To find which of 9 crystals of the CsCl type reaches a maximum zone-centre phonon frequency without LO shift of 300 cm⁻¹ (within 9 cm⁻¹), I calculated candidates one after the other using LDA in VASP.

Here is the bulk modulus for each candidate, taken from earlier calculations:

| candidate | bulk modulus (GPa) |
|---|---|
| ZnAg | 132.7 |
| ZnCu | 151.9 |
| VCr | 256.4 |
| BePd | 206.9 |
| YTl | 69.7 |
| CuPd | 204.7 |
| CsCl | 25.0 |
| ZnAu | 158.5 |
| CdAg | 113.8 |

Among crystals of the CsCl type, a higher bulk modulus has mostly gone with a higher maximum zone-centre phonon frequency without LO shift in earlier results. That steered which candidate I picked next.

The first candidate was YTl, and its maximum zone-centre phonon frequency without LO shift came out as 106 cm⁻¹. That is too low, so the next candidate needed a higher bulk modulus: BePd, with 206.9 GPa. It gave 387 cm⁻¹. A straight line through the last two results puts the target at a bulk modulus of about 164.4 GPa. Of the candidates left, ZnAu comes nearest (158.5 GPa), and it gave 149 cm⁻¹. Going by a straight line through the last two results, a bulk modulus of about 189.2 GPa should hit the target. That made CuPd, with 204.7 GPa, the next choice, and it gave 230 cm⁻¹. Unfortunately, the search ended without finding it. What the results and the search rule point to is a bulk modulus between 204.7 GPa and 206.9 GPa, and there is no untested candidate left in that range. The closest value was that of CuPd, at 230 cm⁻¹.